Which of 10 crystals that contain hafnium has a volume per atom of 14.740 Å³, within 0.400 Å³? The volume per atom is calculated with MACE-MPA-0+D3(BJ) in MACE, one candidate at a time.

The mean atomic mass of every candidate is already known and is listed below.

| candidate | mean atomic mass (u) |
|---|---|
| Hf2SeS3 (P3m1) | 88.7 |
| Sr2HfTiO6 (P4/mmm) | 49.8 |
| ZrHfO4 (R-3m) | 55.6 |
| HfO2 (P2_1/c) | 70.2 |
| ZrHfSeS3 (P3m1) | 74.1 |
| Ba2Sr2Zr3HfO12 (P-1) | 54.7 |
| Zr3Hf3SN6O2 (Cm) | 63.8 |
| BaCaHf2O6 (P4/mmm) | 63.0 |
| BaZrHfPbO6 (Pmmm) | 71.0 |
| HfSi2N4 (Pm) | 41.5 |

The choice is guided by earlier results for crystals that contain hafnium, in which a higher mean atomic mass mostly comes with a larger volume per atom.

The search starts with Zr3Hf3SN6O2, which gives 12.645 Å³. Too low. A higher mean atomic mass should help, so the next candidate is BaZrHfPbO6, with a mean atomic mass of 71.0 u. It gives 14.664 Å³. Its value matches the target of 14.740 Å³ within the tolerance, and the search stops after two runs.